The task is to find, among 13 films with (100) faces that contain oxygen, one whose ionisation energy equals 6.3 eV to within 0.2 eV. Candidates are calculated one after another with HSE06, using VASP. The atomic positions and cell shapes come from a prior relaxation at the PBEsol level. The table below lists the candidates together with their band gap, as obtained in earlier calculations.

| candidate | crystal structure | film | band gap (eV) |
|---|---|---|---|
| MgZnO2(100) | Pmmn | 7.5 Å | 2.120 |
| HfO2(100) | – | 7 Å, O at the surface | 5.251 |
| GeO2(100) | rutile | 4.4 Å | 4.245 |
| ZrGeO4(100) | I-4m2 | 7.6 Å | 4.472 |
| Ti2CO2(100) | I-4m2 | 9.8 Å | 0.875 |
| La2Zn2BiSbO2(100) | – | 8 Å, Bi at the surface | 0.874 |
| BaBiBrO2(100) | I4mm | 6.1 Å | 2.494 |
| TeO2(100) | P4_32_12 | 9.6 Å | 3.857 |
| ZrHfO4(100) | P2_1 | 10.1 Å | 4.891 |
| ThHfAg2P2O2(100) | – | 8 Å, Hf at the surface | 0.813 |
| MgGeO3(100) | C2/m | 12.4 Å | 4.746 |
| ZrO2(100) | P4_2/nmc | 7.2 Å | 5.086 |
| KLaTiO4(100) | P4/nmm | 3.8 Å | 4.898 |

Previous results for films with (100) faces that contain oxygen reveal that the band gap and the ionisation energy tend to rise together, those with a larger band gap mostly having a higher ionisation energy. This helps to narrow the search.

1. Beginning with GeO2(100), the ionisation energy is found to be 9.9 eV.
2. Too high, then. Moving to a smaller band gap leads to Ti2CO2(100) (0.875 eV), for which the calculation returns 4.7 eV.
3. The target should lie near a band gap of 1.912 eV, by a straight line through the last two results. MgZnO2(100) has 2.120 eV, the nearest value left. The calculation gives 5.7 eV.
4. Linear estimation gives a band gap of about 2.867 eV for the target. Among the candidates left, BaBiBrO2(100) lies nearest at 2.494 eV, and its result is 5.5 eV.
5. The outcome for BaBiBrO2(100) runs against the rule of thumb and takes the value away from the target. Other factors besides the band gap must play a part, and the search continues. Since the value is too low, the next candidate should have a larger band gap. TeO2(100), with 3.857 eV, gives 6.5 eV.

The result identifies this crystal as the one sought, which concludes the search.